Among 8 crystals that contain gallium, a crystal with a minimum direct gap of 0.4 eV is sought, with a tolerance of 0.1 eV. Each candidate is calculated in turn, using PBEsol in GPAW. Each crystal structure had first been relaxed using PBE. The following table lists the mean atomic mass, which is known for every candidate.

```
candidate          mean atomic mass (u)
Al2Ga3InP6 (Cm)                      47
GaPO4 (P3_121)                       27
GaBP2 (R3m)                          36
AlGaBP3 (C222_1)                     33
Ga2HgS4 (P-42m)                      67
GaInSn2O6 (R3)                       52
GaAs (wurtzite)                      72
Al2GaInO6 (P-6m2)                    33
```

Earlier results for crystals that contain gallium point to a relation between mean atomic mass and minimum direct gap. A higher mean atomic mass mostly comes with a smaller minimum direct gap. The search is guided by this relation.

The first calculation is for GaPO4. It yields a minimum direct gap of 4.5 eV.

Since the result lies above the target, a crystal with a higher mean atomic mass is taken next: Ga2HgS4, at 67 u, which gives 1.2 eV.

The result is above the target. The next candidate, GaAs, has a higher mean atomic mass of 72 u and gives 0.2 eV.

The search closes here without a result. The rule that guided it, applied to the values obtained, calls for a mean atomic mass from 67 u to 72 u. No untried candidate lies in that range. Of the crystals computed, GaAs came closest, with 0.2 eV.